The task is to find, among 10 sheets that contain bismuth, one with an energy above the bulk of 0.57 J/m² within 0.01 J/m². The energy above the bulk is calculated with r2SCAN+D3(BJ) in GPAW, candidate by candidate.

The table lists the mean nearest-neighbour distance of each candidate as obtained in earlier calculations.

| candidate | form | mean nearest-neighbour distance (Å) |
|---|---|---|
| SrBiS2F | 2 layers | 2.55 |
| GeSnBi4Se8 | single layer | 2.82 |
| Tl2Pt4Bi3I3 | 2 layers | 2.75 |
| Bi2S3 | single layer | 2.77 |
| Bi2Se3 | 2 layers | 2.89 |
| BiSbTe3 | single layer | 3.05 |
| BiSbSe3 | 2 layers | 2.85 |
| BiTeI | single layer | 3.12 |
| BiSbTeSe2 | single layer | 2.90 |
| BiTeCl | 2 layers | 2.97 |

Among sheets that contain bismuth, a larger mean nearest-neighbour distance has mostly gone with a lower energy above the bulk in earlier results, and the choice follows this. Tl2Pt4Bi3I3 comes first and gives 0.45 J/m². Too low. We move to a smaller mean nearest-neighbour distance and take SrBiS2F (2.55 Å), which gives 0.57 J/m². That matches the target of 0.57 J/m², so this crystal is the one sought. The search ends after two runs.